To find the biaxial strain in the (0001) plane for which the in-plane stress of B2PN (R3m) equals -8.4 GPa within 0.8 GPa, we run a series of PBE calculations in VASP. We can run calculations at -1.5, -0.75, +0.75 and +1.5 %, and at no other settings.

The search begins at -0.75 %, with a result of -3.9 GPa. So far the value is too high. Since more stretching needs more tensile stress, the next run moves to the side that this points to, with -1.5 %, and gives -8.1 GPa. This is close enough to the target of -8.4 GPa, within the tolerance, and the search ends after two runs.